The aim is to find the strain along [100] under uniaxial stress at which Mg3Al2N4 (C2/c) has a band gap of 2.911 eV, to within 0.005 eV. Each trial setting is calculated with LDA using CP2K. The atomic positions and cell shapes had already been relaxed with r2SCAN, not with the method used for these calculations. Runs are available at -1.2, 0, +1.2 and +2.4 % and at no other settings.

The search opens with a run at 0 %, which gives 2.887 eV.

The result is too low, but a single run says nothing about which way to go. A second run at +1.2 % gives 2.858 eV.

At -1.2 %, the available setting closest to the linear estimate of -1.0 % from the last two runs, the result is 2.914 eV.

With this result inside the tolerance, we stop after three runs.